Using PBEsol in VASP 6.6.1, the biaxial strain in the (001) plane was adjusted from run to run to bring the minimum direct gap of Ga4As2PN (I-4) to 0.499 eV, within 0.010 eV. The available settings are limited to -1, 0, +1 and +2 %.

At +1 %, the starting point, the result is 0.317 eV. As the result falls short of the target and one run cannot indicate the way to go, a further calculation is done at +2 %, with a result of 0.220 eV.

A straight line through the last two runs reaches the target at about -0.9 %. The nearest available setting is -1 %, which gives 0.497 eV. This is within the tolerance of the target, so the search ends here.